Matching a required longitudinal speed of sound within crystals of space group Cmmm

Among 12 crystals of space group Cmmm, a longitudinal speed of sound of 7.75 km/s, within 0.10 km/s, is sought. Each candidate is calculated in turn with MACE-MPA-0 in MACE 0.3.16.

For each candidate, the mean nearest-neighbour distance from earlier calculations is:

```json
[
  {"candidate": "Ni2PdPt", "mean nearest-neighbour distance (Å)": 2.6298},
  {"candidate": "BaSr2Sn3O9", "mean nearest-neighbour distance (Å)": 2.2228},
  {"candidate": "Ga3Ru5", "mean nearest-neighbour distance (Å)": 2.6213},
  {"candidate": "ZrNb", "mean nearest-neighbour distance (Å)": 2.9704},
  {"candidate": "Ti3NbN4", "mean nearest-neighbour distance (Å)": 2.1204},
  {"candidate": "Fe2Ni9Pd", "mean nearest-neighbour distance (Å)": 2.4855},
  {"candidate": "Mg5ZnS6", "mean nearest-neighbour distance (Å)": 2.5909},
  {"candidate": "WMo2O9", "mean nearest-neighbour distance (Å)": 1.9261},
  {"candidate": "RhIrO4", "mean nearest-neighbour distance (Å)": 1.9799},
  {"candidate": "ScSbO4", "mean nearest-neighbour distance (Å)": 2.0200},
  {"candidate": "ZrGeO4", "mean nearest-neighbour distance (Å)": 1.9578},
  {"candidate": "ErWO4", "mean nearest-neighbour distance (Å)": 2.0358}
]
```

Earlier results for crystals of space group Cmmm show that a larger mean nearest-neighbour distance mostly goes with a lower longitudinal speed of sound. This guides the choice of candidates.

The first candidate is Ga3Ru5, with a longitudinal speed of sound of 5.73 km/s. The value lies below the target, so ErWO4 is chosen for its smaller mean nearest-neighbour distance, 2.0358 Å. It yields 5.67 km/s. Against the rule of thumb, ErWO4 moved the result away from the target. The mean nearest-neighbour distance does not decide alone. Since the result was below the target, we moved to a smaller mean nearest-neighbour distance and took WMo2O9 (1.9261 Å), which gave 7.71 km/s. That is close enough to the target, and this crystal is the one looked for.